This entry searches 10 films that contain vanadium for a surface energy of 0.46 J/m² within 0.09 J/m². Each candidate is calculated in turn with PBE in Quantum ESPRESSO 7.5.

Earlier calculations provide the mean nearest-neighbour distance for all candidates, as shown here.

```
candidate     crystal structure    film  mean nearest-neighbour distance (Å)
VWN2(11-20)               P-6m2   8.5 Å                                2.051
VO2(100)               P4_2/mnm  11.5 Å                                1.856
Ta2VC3(001)                Immm  14.0 Å                                2.135
HfVSi4(010)                Amm2   3.6 Å                                2.455
VWO4(100)                  Cmmm  10.0 Å                                1.904
MgV2O6(010)                C2/m   5.2 Å                                1.735
TiVO4(100)                I-4m2   5.7 Å                                1.847
VPt2(010)                  Immm   5.7 Å                                2.667
V2Cd2O7(110)               C2/m  16.6 Å                                1.817
Sr2VO4(001)              I4/mmm  12.8 Å                                2.125
```

In earlier results for films that contain vanadium, those whose mean nearest-neighbour distance is larger mostly have a higher surface energy. The selection follows this rule, restricted to films that contain vanadium. First candidate: VWO4(100), giving 1.05 J/m². This is too high, so a crystal with a smaller mean nearest-neighbour distance is next: MgV2O6(010), with 1.735 Å. It gives 0.30 J/m². Drawing a straight line through the last two results gives a mean nearest-neighbour distance near 1.771 Å. V2Cd2O7(110), with 1.817 Å, is the closest left and gives 0.34 J/m². This is too low, so a crystal with a larger mean nearest-neighbour distance is next: TiVO4(100), with 1.847 Å. It gives 0.49 J/m². This crystal is the one that was looked for. No further candidates are checked.